A target shear modulus among crystals that contain zinc

Which of these 10 crystals that contain zinc has a shear modulus of 69.8 GPa, within 3.0 GPa? We calculate the shear modulus one candidate at a time with MACE-MPA-0 in MACE. Earlier calculations provide the mean nearest-neighbour distance for every candidate, listed in the following table.

| candidate | mean nearest-neighbour distance (Å) |
|---|---|
| MgZnCd2TeSe3 (P1) | 2.587 |
| ZrZn4Sb2As2 (P4/mmm) | 2.693 |
| EuZnS2 (R-3m) | 2.704 |
| Zn4Te2SeS (Pmm2) | 2.494 |
| Zn5Hg3S8 (P3m1) | 2.395 |
| Mn6ZnAlC2 (P4/mmm) | 2.082 |
| Zn2AlPN4 (I-4) | 1.796 |
| Zn6CdO7 (Imm2) | 2.019 |
| ZnCdNiO3 (Imm2) | 2.041 |
| ZnBeCd2Se4 (Pm) | 2.421 |

In earlier results for crystals that contain zinc, the shear modulus was mostly lower where the mean nearest-neighbour distance was larger. This tells us which candidate to try next. The first calculation, for Zn5Hg3S8, gives a shear modulus of 23.8 GPa. That is too low, so the next pick has a smaller mean nearest-neighbour distance: Zn2AlPN4, at 1.796 Å. It gives 84.4 GPa. Drawing a line through the last two points, the target sits near a mean nearest-neighbour distance of 1.940 Å. Zn6CdO7 comes closest with 2.019 Å and gives 36.6 GPa. After three runs, the picture is this: the rule points to a mean nearest-neighbour distance somewhere from 1.796 Å to 2.019 Å, and we have no untried candidate inside that range. The nearest result came from Zn2AlPN4, with 84.4 GPa.